A target minimum direct gap among crystals of three elements

Among 10 crystals of three elements, which one reaches a minimum direct gap of 1.44 eV within 0.10 eV? The minimum direct gap is calculated for a single candidate at a time, using vdW-DF-C09 in SIESTA 5.4.2.

The following table summarises what earlier calculations tell us about the formation energy of each candidate.

```
candidate,structure,formation energy (eV/atom)
MoTeSe,Pm,-0.4088
AgBiCl4,C2/m,-1.0140
SrZrO2,R3m,-2.6727
SbSeS,C2/m,-0.3320
HfGe5N8,Pm,-0.4889
SrHfO3,P4/mbm,-3.8002
Cs2HgTe,Heusler,-0.9062
YH2F,P4/mmm,-1.6463
SrZrO3,P4/mbm,-3.6286
Mo2Te3Se,Pmn2_1,-0.3082
```

Within crystals of three elements, earlier results show the formation energies and minimum direct gaps mostly moving in opposite directions, with a higher formation energy usually meaning a smaller minimum direct gap. This is what guides our choice. Cs2HgTe goes first, with a minimum direct gap of 2.21 eV. The result is above the target, so we pick a crystal with a higher formation energy. Mo2Te3Se, at -0.3082 eV/atom, gives 0.81 eV. The straight line through the last two results meets the target at a formation energy of about -0.5773 eV/atom, so HfGe5N8, with -0.4889 eV/atom, comes next. It gives 1.38 eV. So this is the crystal in question, and no further candidates need to be checked.